Which of the crystals of space group Cm has the shear modulus I need

Which of these 11 crystals of space group Cm has a shear modulus of 16 GPa, within 2 GPa? I calculated the shear modulus with PET-OMat-S in UPET, one candidate at a time.

Earlier calculations already give the mean nearest-neighbour distance for all candidates. Here they are:

| candidate | mean nearest-neighbour distance (Å) |
|---|---|
| YScN2 | 2.31 |
| Al4GaSb5 | 2.70 |
| Al6As5P | 2.44 |
| Ga5As2P3 | 2.40 |
| Fe3CoNi3 | 2.48 |
| ZnCdCo2O4 | 2.02 |
| Sr2MgCd3Bi2Sb2 | 3.04 |
| Al4SbAsP2 | 2.43 |
| Ni7RuSi8 | 2.31 |
| MgCd3Se2S2 | 2.57 |
| AlGa3In2Sb6 | 2.72 |

I chose the next candidate using a trend from earlier results for crystals of space group Cm: where the mean nearest-neighbour distance is larger, the shear modulus is mostly lower.

1. I started with Ni7RuSi8, which gives 70 GPa.
2. Since the result is above the target, I picked AlGa3In2Sb6, with a larger mean nearest-neighbour distance of 2.72 Å. Its result is 23 GPa.
3. To bring the value down I chose Sr2MgCd3Bi2Sb2, with a larger mean nearest-neighbour distance (3.04 Å). It gives 15 GPa.

This crystal is the match, and the search is finished after three runs.